We want the lattice parameter c of Cd4TeSe3 (Pmm2) to come to 6.1434 Å, give or take 0.0090 Å, by changing the share of Cd replaced by Al. Each run is a calculation with PBEsol in VASP. Only the following settings are available for runs: 0, 6.25, 12.5 and 25 %.

The run at 25 % comes first and gives 5.9234 Å. An initial calculation at the limit of the range gave a value below the target. Only settings in one direction are therefore left, and 6.25 % follows with 6.1492 Å. We have reached the target of 6.1434 Å within the tolerance, which ends the search.